Searching crystals that contain aluminium for a target effective electron mass

We search 14 crystals that contain aluminium for one with an effective electron mass of 0.386 mₑ within 0.020 mₑ, calculating the effective electron mass with r2SCAN+D4 in VASP for one candidate at a time.

The table below lists the band gap of each candidate from earlier calculations.

| candidate | structure | band gap (eV) |
|---|---|---|
| Al2SbP | P3m1 | 0.7 |
| LaAlO3 | Imma | 4.2 |
| AlSe | C2/m | 1.6 |
| AlP | zinc blende | 1.9 |
| LaAlO3 | cubic perovskite | 4.0 |
| Al4CO4 | Cmc2_1 | 4.4 |
| AlInAsP | Pmm2 | 1.5 |
| Al2GaInSb4 | P-4m2 | 0.8 |
| AlSb | zinc blende | 1.5 |
| AlP | wurtzite | 2.3 |
| AlGa3SbAs3 | Amm2 | 0.7 |
| Al4PN3 | Cm | 0.8 |
| Al2Ga3N5 | R3m | 2.8 |
| GaAlN2 | P3m1 | 3.4 |

Among crystals that contain aluminium, a larger band gap mostly goes with a larger effective electron mass in earlier results. We use this trend to choose the next candidate. The search begins with AlInAsP, which yields 0.302 mₑ. Being below the target, this points to a crystal with a larger band gap, and AlP (wurtzite), at 2.3 eV, yields 0.319 mₑ. To bring the value up, we select Al2Ga3N5, whose band gap of 2.8 eV is larger, and obtain 0.236 mₑ. The calculation for Al2Ga3N5 runs against the rule of thumb and moves away from the target, so factors besides band gap play a role. We continue. Being below the target, this points to a crystal with a larger band gap, and Al4CO4, at 4.4 eV, yields 0.397 mₑ. The result identifies this crystal as the one sought.